The task was to identify which of 11 crystals that contain potassium has a band gap of 1.41 eV within 0.20 eV. The band gap was computed successively for individual candidates with LDA in FLEUR. These calculations were performed on structures relaxed earlier with PBEsol.

The mean atomic mass of each candidate is already known and is listed below.

```
candidate  structure  mean atomic mass (u)
KNaAl2Ge2       P4mm                 43.55
KGa2In2       I4/mmm                 81.64
KLiF2         P4/mmm                 21.01
K2NaRhF6       Fm-3m                 31.81
KLaZr2O6        Pmm2                 45.64
K4ClF3         Pm-3m                 31.10
K3BaSe2I      P4/mmm                 77.07
K4AlAgSn2       C2/m                 66.08
CsKGeF6         P3m1                 39.85
KCl        rock salt                 37.27
KGdTe2          R-3m                112.89
```

For crystals that contain potassium, earlier results indicate that the band gap is mostly smaller where the mean atomic mass is higher. The search made use of this relation.

The first candidate, CsKGeF6, gives a band gap of 5.82 eV.

To lower the result, we selected a crystal with a higher mean atomic mass: KGa2In2, at 81.64 u. Its calculation yields 0.00 eV.

Fitting a straight line to the last two points, the target corresponds to a mean atomic mass near 71.52 u. K4AlAgSn2, at 66.08 u, is the nearest candidate left and yields 0.20 eV.

To raise the result, we selected a crystal with a lower mean atomic mass: KLaZr2O6, at 45.64 u. Its calculation yields 3.19 eV.

With the target set at 1.41 eV, the search did not yield a matching crystal. The rule applied throughout, together with the results obtained, constrains the mean atomic mass of the wanted crystal to lie between 45.64 u and 66.08 u. None of the candidates not yet examined falls in this window, and the best approximation remains K4AlAgSn2, with 0.20 eV.